The question is which of 11 crystals that contain aluminium comes within 0.20 km/s of a longitudinal speed of sound of 9.40 km/s. Calculations with PBEsol in VASP check one candidate at a time. The following list shows the mean atomic mass, known for all candidates.

| candidate | mean atomic mass (u) |
|---|---|
| Al3GaSb4 (P-43m) | 79.7 |
| Al2InSb3 (I-4m2) | 89.0 |
| Al4BSb5 (Imm2) | 72.8 |
| Al4PN3 (P-43m) | 22.6 |
| Al2GaSbP2 (I-4m2) | 51.2 |
| AlIn3O6 (R3) | 46.7 |
| ScAl2GaN4 (P-42m) | 28.1 |
| BaSrTaAlO6 (F-43m) | 52.9 |
| LuYAl2O6 (R3) | 41.4 |
| ScAlBi2O6 (R-3) | 58.6 |
| Al2BP3 (Imm2) | 26.3 |

Earlier results for crystals that contain aluminium show a trend: as the mean atomic mass grows, the longitudinal speed of sound mostly falls. This trend steers the choice of the next candidate.

For Al3GaSb4, the first candidate, the calculation gives 4.52 km/s.

The value is too low. Next comes Al4PN3, with a lower mean atomic mass of 22.6 u, and it gives 9.43 km/s.

The candidate Al4PN3 meets the target with 9.43 km/s, after two runs.